We look among 13 films that contain silicon for one with an ionisation energy of 6.739 eV, within 0.200 eV. The ionisation energy is calculated for one candidate at a time, with PBE in GPAW 26.7.0. The table lists the mean nearest-neighbour distance of each candidate, taken from earlier calculations.

| candidate | crystal structure | film | mean nearest-neighbour distance (Å) |
|---|---|---|---|
| K2SiF6(110) | Fm-3m | 5.8 Å | 1.9512 |
| Ge2SiN4(010) | P2_1/m | 6.1 Å | 1.7458 |
| Si3Ge4C(11-20) | P3m1 | 9.5 Å | 2.2374 |
| Si6GeC(11-20) | P3m1 | 3.7 Å | 2.1288 |
| SiO2(001) | rutile | 8.1 Å | 1.7126 |
| BeSiN2(110) | I-42d | 10.1 Å | 1.7212 |
| Si2Sn3O10(001) | – | 8 Å, Si at the surface | 1.8316 |
| MgSiO3(11-20) | R3c | 7.3 Å | 1.7390 |
| BaLi2Si(100) | Pmmn | 4.7 Å | 2.7299 |
| Ba6SiGeI4(010) | Fdd2 | 3.6 Å | 3.2660 |
| SiSe2(110) | I-42d | 10.0 Å | 2.2492 |
| Ti2SiTe6(010) | C2/m | 3.6 Å | 2.5900 |
| TiSiO4(100) | Cmmm | 12.6 Å | 1.7936 |

For films that contain silicon, mean nearest-neighbour distance and ionisation energy mostly move in opposite directions in earlier results. A larger mean nearest-neighbour distance therefore suggests a lower ionisation energy.

The first candidate is SiSe2(110). Its ionisation energy comes out at 6.166 eV.

Since the value is too low, we try Si6GeC(11-20). Its mean nearest-neighbour distance of 2.1288 Å is smaller. The result is 5.144 eV.

Si6GeC(11-20) breaks the rule of thumb. Its result lies further from the target. Other factors besides mean nearest-neighbour distance matter. The search continues. Since the value is too low, we try BeSiN2(110). Its mean nearest-neighbour distance of 1.7212 Å is smaller. The result is 6.106 eV.

Below the target, the search moves to a smaller mean nearest-neighbour distance and takes SiO2(001) (1.7126 Å). This gives 6.837 eV.

The result is close enough to 6.739 eV, so this is the crystal looked for.